**Adjusting the energy of the first bright exciton of FeC5O5 (C2/c) by pressure**

For FeC5O5 (C2/c), the task is to locate the pressure that gives an energy of the first bright exciton of 2.504 eV, with a tolerance of 0.020 eV. The runs are done with HSE06+BSE in VASP 6.6.1. These calculations start from structures relaxed with HSE06+D3, not with the method used for the properties themselves. It is worth keeping in mind that the runs are limited to a fixed set of settings, namely 0, 1, 2 and 3 GPa.

The first run, at 0 GPa, gives 2.333 eV. Since the first run, made at the end of the range, gave a value that was too low, every setting that could raise it lies on the same side. We take 1 GPa next and find 2.499 eV. This is within the tolerance of the target, so the search ends here.